SrO (rock salt): adjusting share of Sr replaced by Ba to reach a prescribed density

The aim is to find the share of Sr replaced by Ba at which the density of SrO (rock salt) reaches 5.857 g/cm³, within 0.050 g/cm³. This is determined by a series of PET-OMAD-S calculations in UPET. Within this study, a crystal can be evaluated at 0, 25, 50, 75 and 100 % only.

The first run, at 0 %, gives 5.115 g/cm³. The first run lay at the limit of the available settings, and its value is too low. Of the settings left, 50 % is taken next. The result is 5.606 g/cm³.

Drawing a straight line through the two most recent points, one expects the target at roughly 76 %. The run at 75 %, the nearest available setting, gives 5.848 g/cm³. With this result inside the tolerance, the search is complete after three runs.

The runs described above are listed below in the order in which they were carried out.

```
share replaced (%)	density (g/cm³)
0	5.115
50	5.606
75	5.848
```